Biaxial strain in the (001) plane as a control parameter for the density of W5Mo2 (I4/mmm)

For W5Mo2 (I4/mmm), the biaxial strain in the (001) plane is sought at which the density comes to 16.132 g/cm³, with a tolerance of 0.040 g/cm³. Each run is an EAM calculation in LAMMPS. Calculations are available only at -1.2, 0, +1.2 and +2.4 %.

The first run, at 0 %, gives 16.599 g/cm³.

It is known that stretching a crystal usually lowers its density. Given a result that is too high, the search continued with +1.2 %, which gave 16.356 g/cm³.

A linear estimate from the last two runs places the target near +2.3 %. The closest setting that can be used is +2.4 %, and it yields 16.116 g/cm³.

The result is close enough to 16.132 g/cm³ to lie within the tolerance, so the search stops here.

For reference, the runs described above are listed below in the sequence in which they were made.

```
strain (%)  density (g/cm³)
0                    16.599
1.2                  16.356
2.4                  16.116
```